# Screening crystals that contain boron for a target effective electron mass

Which of 12 crystals that contain boron has an effective electron mass of 0.87 mₑ, within 0.02 mₑ? We calculated the effective electron mass with PBE+D3 in CP2K, one candidate at a time.

The following table gives the band gap of the candidates, taken from earlier calculations.

| candidate | band gap (eV) |
|---|---|
| Ba3CaMg2B3O9F3 (R3) | 3.97 |
| Ca4B3SbO10 (Cm) | 2.67 |
| Zn4B3SbO10 (Cm) | 2.44 |
| B2PN (P-4m2) | 0.53 |
| BN (wurtzite) | 5.23 |
| BSb (zinc blende) | 0.74 |
| BaLiB3S6 (Cc) | 2.85 |
| Al2B2AsN3 (Pmm2) | 1.06 |
| Al5B2As5P2 (R3m) | 0.46 |
| AlGaBP3 (P3m1) | 0.95 |
| GaBP2 (R3m) | 0.44 |
| GaBSbAs (R3m) | 0.72 |

Among crystals that contain boron, a larger band gap has mostly been found together with a larger effective electron mass in earlier results, and the selection of candidates was guided accordingly.

For Al2B2AsN3, the first candidate, the calculation yields 0.38 mₑ.

Since the result is too low, BaLiB3S6, whose band gap is larger at 2.85 eV, was calculated next, giving 1.71 mₑ.

To lower the result, we selected a crystal with a smaller band gap: Zn4B3SbO10, at 2.44 eV. Its calculation yields 0.88 mₑ.

With the tolerance met, this crystal is identified as the one sought.